**Searching crystals of space group Cm that contain silicon for a chosen density**

In this example, the question is which of 12 crystals of space group Cm that contain silicon has a density of 7.9 g/cm³, within 0.3 g/cm³. We calculate the density for one candidate at a time, using PBEsol in VASP. We already know the mean atomic mass of all candidates. It is listed below.

| candidate | mean atomic mass (u) |
|---|---|
| Hf2SiC3 | 70.2 |
| Ta2MoSi5Ge | 74.5 |
| Si7Sn | 39.4 |
| Si5Ge7 | 54.1 |
| Si8Ge3C | 37.9 |
| Si6GeC3 | 27.7 |
| Si6GeC | 31.6 |
| Y2SiSnO7 | 39.7 |
| Si2GeC2 | 30.6 |
| NiPt3Si4 | 94.5 |
| Si3SnPbC3 | 55.8 |
| SiGe4Sn5 | 91.2 |

Earlier results for crystals of space group Cm that contain silicon show that those with a higher mean atomic mass mostly have a higher density. We can use this to guide the choice.

Starting with Si8Ge3C, the calculation yields 3.2 g/cm³. That falls short, so the next candidate is Hf2SiC3, with a higher mean atomic mass of 70.2 u. Its result is 9.8 g/cm³. A straight line through the last two results puts the target at a mean atomic mass of about 60.9 u. Among the crystals left, Si3SnPbC3 comes nearest (55.8 u), and it gives 6.1 g/cm³. So far the search has not found a match. From the results and the rule that guided the search, the crystal we want should have a mean atomic mass between 55.8 u and 70.2 u, yet none of the remaining candidates falls in that range. The closest result came from Si3SnPbC3, with 6.1 g/cm³.